The task was to find which of 13 crystals that contain oxygen has a bulk modulus of 96.47 GPa, within 4.00 GPa. The bulk modulus was calculated for one candidate at a time with SevenNet-l3i5 in SevenNet 0.13.0. The formation energy of each candidate was already known from earlier calculations and is listed below.

```
candidate            formation energy (eV/atom)
Zr3GeO8 (P2/m)                          -2.8311
SnO2 (Fd-3m)                            -1.4467
NbGaPb2O6 (P4/mmm)                      -1.7884
ZrSiN2O (Cc)                            -1.7963
LuScSi2O7 (C2)                          -3.2199
LuAlIn2O6 (R3)                          -2.3956
ZrSiO4 (F-43m)                          -2.9760
Sr3Cu2PbO6 (P-1)                        -1.7823
Zn2CuSnO4 (C2/m)                        -1.0766
Cu5Au3O4 (C2)                           -0.2662
Sr2CaHf3O9 (P4/mmm)                     -3.3281
Ba4CaO5 (I4/m)                          -2.5370
Zn3CdS2O2 (Amm2)                        -0.9760
```

Previous results for crystals that contain oxygen had shown that a higher formation energy was mostly accompanied by a lower bulk modulus, and the next pick was based on this.

The search started with NbGaPb2O6, which gave 153.74 GPa. To bring the value down, a higher formation energy was needed. Cu5Au3O4, at -0.2662 eV/atom, was calculated and returned 89.08 GPa. With the result too low, the search moved to a lower formation energy: Zn3CdS2O2 (-0.9760 eV/atom), which gave 72.35 GPa. For Zn3CdS2O2, the value went the wrong way despite the formation energy. Other factors evidently played a part, and the search went on. With the result too low, the search moved to a lower formation energy: SnO2 (-1.4467 eV/atom), which gave 81.70 GPa. Since the value fell short of the target, Sr3Cu2PbO6 was chosen for its lower formation energy of -1.7823 eV/atom. The result was 94.21 GPa. This crystal fulfilled the target, 96.47 GPa, and the search ended after five runs.